## Which pressure brings AlN (wurtzite) to the wanted minimum direct gap?

The task is to find the pressure that brings the minimum direct gap of AlN (wurtzite) to 4.63 eV, within 0.02 eV. Calculations with PBE+D3(BJ) in PySCF answer it. A relaxation with PBE provides the crystal structures for these calculations. We restrict the search to 0, 3, 6, 9 and 12 GPa, since the setup allows runs at these settings only.

The first run, at 0 GPa, gives 4.13 eV.

At the outermost setting the first run gives a value that is too low. The remaining candidates all lie on one side, and the next run, with 3 GPa, gives 4.26 eV.

The last two runs define a straight line that meets the target at roughly 11.5 GPa. We take 12 GPa, the nearest available setting, and obtain 4.62 eV.

The result matches 4.63 eV within the tolerance, and the search stops after three runs.